Strain along [001] under uniaxial stress as a handle on the minimum optical phonon frequency of HfO2 (P4_2/nmc)

At which strain along [001] under uniaxial stress does the minimum optical phonon frequency of HfO2 (P4_2/nmc) reach 28.7 cm⁻¹, to within 3.0 cm⁻¹? We answer this with PBE calculations in VASP. We can run the calculations at -2, -1, 0, +1 and +2 %, and at no other settings.

The search begins with a run at 0 %, which gives 39.9 cm⁻¹. This is too high, and one run does not tell us which way to go. A second run at −2 % gives 67.0 cm⁻¹. From the last two runs, a linear estimate places the target at about +0.8 %. At +1 %, the nearest available setting, we obtain 28.9 cm⁻¹. The result lies within the tolerance, and the search is done after three runs.